Which of 13 crystals that contain chlorine has a shear modulus of 29.0 GPa, within 0.9 GPa? The shear modulus is calculated with PET-OMat-S in UPET, one candidate at a time.

Earlier calculations provide the volume per atom listed below for each candidate.

```
candidate    structure  volume per atom (Å³)
Cs2Pb2BrCl5       Cmmm                 38.71
Rb2PtCl6         Fm-3m                 29.75
VMoCl2F6         Fm-3m                 14.20
Co2PCl           P-4m2                 14.75
Au4N3Cl3            C2                 19.86
Li4NCl            R-3m                 12.68
LuTaP2Cl2         R-3m                 21.42
Ca6As3Br2Cl       P31m                 31.67
BaClF           P4/nmm                 24.32
Ag3AuCl4        I4/mmm                 22.23
Ni3P2Cl2          C2/m                 15.14
CoNiPCl           P3m1                 15.61
Ca2SnPCl3       P4/mmm                 27.34
```

The choice is guided by earlier results for crystals that contain chlorine: a larger volume per atom usually comes with a lower shear modulus. For Cs2Pb2BrCl5, the first candidate, the shear modulus is 7.5 GPa. The result lies below the target, so Au4N3Cl3 is tried next, as its volume per atom is smaller (19.86 Å³). It gives 20.5 GPa. The value falls short of the target, so the next candidate has a smaller volume per atom. Li4NCl, at 12.68 Å³, gives 29.9 GPa. The result is within the tolerance. This crystal is the one sought, found after three runs.